The task is to find the isotropic strain at which Y (hcp) has a pressure of 1.6 GPa, within 0.7 GPa. The runs use r2SCAN in the unnamed plane-wave code. Runs can be made only at -5.91, -1.4, +4.95 and +5.32 %. Settings in between cannot be run.

First run: −5.91 %, giving 9.6 GPa.
Because compressing the lattice raises the pressure and the current value is too high, the next setting to try is +4.95 %. This yields −4.7 GPa.
By a linear estimate the target lies near +0.17 %. The nearest setting available is −1.4 %. Result: 1.8 GPa.
The target was 1.6 GPa. This result is within the tolerance, so the search ends.